Which of 15 crystals of three elements has a band gap of 3.027 eV, within 0.200 eV? We calculate the band gap with PBE0@PBE in GPAW 26.7.0, one candidate at a time. The crystal structures used here come from an earlier relaxation with PBEsol. The table below gives the known mean atomic mass of each candidate.

```
candidate                  mean atomic mass (u)
Li8SiO6 (P6_3cm)                             12
K2HgO2 (I4/mmm)                              62
BaZrS3 (Pnma)                                65
Ba2AsCl (R-3m)                               96
TaNbO5 (Cm)                                  51
BaSO4 (F-43m)                                39
Li8GeO6 (R-3)                                15
SiGe3C4 (P-43m)                              37
SrSnO3 (Imma)                                51
Rb2SnBr6 (Fm-3m)                             85
SnPbO3 (cubic perovskite)                    75
SnPI (Cm)                                    92
NaAlO2 (R-3m)                                20
NaCaI3 (Pnma)                                89
WBi2O6 (Aea2)                                78
```

The choice of the next candidate follows a trend seen in earlier results for crystals of three elements: a higher mean atomic mass mostly comes with a smaller band gap.

We take SnPbO3 first and obtain a band gap of 3.729 eV. This result is too high, so we turn to a crystal with a higher mean atomic mass: Rb2SnBr6, whose mean atomic mass is 85 u. It gives 2.979 eV. With this crystal the search reaches its goal. It takes two runs in all.